### Finding a target effective hole mass among crystals of space group P1

Which of 8 crystals of space group P1 has an effective hole mass of 1.617 mₑ, within 0.060 mₑ? The effective hole mass is calculated with r2SCAN in GPAW, one candidate at a time. The minimum direct gap of each candidate is known from earlier calculations, as listed below.

| candidate | minimum direct gap (eV) |
|---|---|
| Hf3Si6Ge3N16 | 3.479 |
| Ge2SnS2O4 | 2.291 |
| Si11GeN16 | 5.068 |
| CdAg2HgAs2S6 | 1.744 |
| Si5Ge7P16 | 0.526 |
| ZrZnCu2Se3S | 1.386 |
| Ga2TeSe2 | 1.594 |
| Mg3ZnSi2Ge2N8 | 3.950 |

Guiding the choice is a trend from earlier results for crystals of space group P1: those with a larger minimum direct gap mostly have a larger effective hole mass. Starting with Ge2SnS2O4 gives 2.450 mₑ. Too high. Turning to a smaller minimum direct gap, the next candidate is Si5Ge7P16 (0.526 eV), which gives 0.678 mₑ. Drawing a straight line through the last two points suggests a minimum direct gap of roughly 1.461 eV, so ZrZnCu2Se3S (1.386 eV) is next. It gives 0.678 mₑ. Since the result falls short of the target, CdAg2HgAs2S6 follows, with a larger minimum direct gap of 1.744 eV, and yields 1.071 mₑ. After four runs, the search ends with no crystal found. The rule behind the search, together with the results obtained, places the wanted minimum direct gap between 1.744 eV and 2.291 eV. None of the remaining untried candidates lies there. Closest: CdAg2HgAs2S6, with 1.071 mₑ.